Among 10 crystals of space group Fm-3m, is there one whose volume per atom comes to 11.51 Å³, within 0.20 Å³? The volume per atom of each candidate is worked out in turn, using PBE in VASP.

The mean atomic mass of each candidate is already known, and is listed below.

| candidate | mean atomic mass (u) |
|---|---|
| HfTiSn2O6 | 56 |
| Er6Al16Ni7 | 64 |
| Cs2InAuBr6 | 106 |
| Zr6Be15Fe8 | 39 |
| V6Co16Si6Ge | 51 |
| Ho6Mn6Al16Co | 62 |
| Sr2NbAgO6 | 47 |
| Zr8C7N | 52 |
| Sr2AlBiO6 | 51 |
| Sc6Mn16Pd7 | 65 |

Looking at earlier results for crystals of space group Fm-3m, a higher mean atomic mass generally comes with a larger volume per atom. This trend, limited to crystals of space group Fm-3m, shapes the search.

For Sr2AlBiO6, the first crystal calculated, the volume per atom is 13.02 Å³. That is too high, so the next candidate should have a lower mean atomic mass: Sr2NbAgO6, with 47 u. It gives 13.82 Å³. Here the rule of thumb fails: the value for Sr2NbAgO6 moves away from the target, so the mean atomic mass cannot be all that matters. The search carries on. To bring the value down, the next choice has a lower mean atomic mass: Zr6Be15Fe8, at 39 u, giving 11.66 Å³. This crystal is the one the search set out to find.